Selection by Young's modulus among crystals of space group Pm that contain oxygen

Among 10 crystals of space group Pm that contain oxygen, one with a Young's modulus of 251.08 GPa, within 4.00 GPa, is sought. Candidates are calculated one at a time with SevenNet-0 in SevenNet.

The table lists the formation energy of each candidate, as obtained in earlier calculations.

```
candidate      formation energy (eV/atom)
Li4MgZnSiGeO8                     -2.2673
ZnBe3SO3                          -1.8611
Lu3InO6                           -3.1049
Hf2TiSnC2O2                       -1.4277
Mg6ZnCd3O10                       -2.0403
Zn2CdCuO4                         -1.0571
HfTiNb2O8                         -2.8602
GdY3Al4O12                        -3.3386
Mg3Zn2CdO6                        -1.9652
MgCuO2                            -1.4911
```

For crystals of space group Pm that contain oxygen, earlier results link a higher formation energy mostly to a lower Young's modulus. The search uses this to choose candidates.

Lu3InO6 comes first and gives 132.46 GPa. Since the value is too low, the search moves to a lower formation energy: GdY3Al4O12 (-3.3386 eV/atom), giving 248.48 GPa. The value falls inside the tolerance, so the search stops with this crystal.